## Search among films that contain magnesium for a set minimum direct gap

The task is to find a minimum direct gap of 2.2 eV, within 0.2 eV, among 8 films that contain magnesium. Candidates are calculated one at a time using PBEsol in SIESTA. Earlier calculations give the mean nearest-neighbour distance of each candidate:

```
candidate	crystal structure	film	mean nearest-neighbour distance (Å)
KMgBi(100)	–	7 Å, K at the surface	3.1257
MgZnF4(100)	P-42_1m	9.5 Å	1.9803
MgCdSe2(11-20)	P3m1	8.6 Å	2.5721
Mg2GeSe3(11-20)	P-3m1	7.9 Å	2.6028
CaMg2Bi2(0001)	P-3m1	7.6 Å	2.9382
MgCd2O3(10-10)	P-3m1	5.6 Å	2.0682
MgF2(100)	rutile	4.6 Å	1.9445
KMgSb(10-10)	P6_3mc	4.2 Å	2.8680
```

Candidates are chosen using a trend seen in earlier results for films that contain magnesium. Those with a larger mean nearest-neighbour distance mostly show a smaller minimum direct gap.

First, KMgBi(100): the result is 0.4 eV. This is too low, so the next candidate has a smaller mean nearest-neighbour distance: Mg2GeSe3(11-20), with 2.6028 Å. It gives 1.2 eV. The straight line through the last two results reaches the target at a mean nearest-neighbour distance of about 1.9492 Å. Next is MgF2(100), whose mean nearest-neighbour distance of 1.9445 Å is nearest, and the result is 6.4 eV. Linear estimate from the last two results: a mean nearest-neighbour distance of about 2.4762 Å. The nearest remaining candidate, MgCdSe2(11-20) at 2.5721 Å, gives 2.2 eV. The target is met by MgCdSe2(11-20), at 2.2 eV.